We want the volume per atom of Fe2TeSe (P4mm) to be 18.03 Å³, give or take 0.03 Å³. The setting we change is the biaxial strain in the (001) plane. Each run is an LDA calculation in SIESTA. The calculations can be done at -3.6, -2.4, -1.2 and 0 %. No other settings are available.

First run: at 0 %, we get 18.28 Å³.

With the value too high, we look to what we know: stretching a crystal usually gives it more volume. This points to -1.2 %, which gives 18.05 Å³.

This is close enough to the target of 18.03 Å³, and we stop after two runs.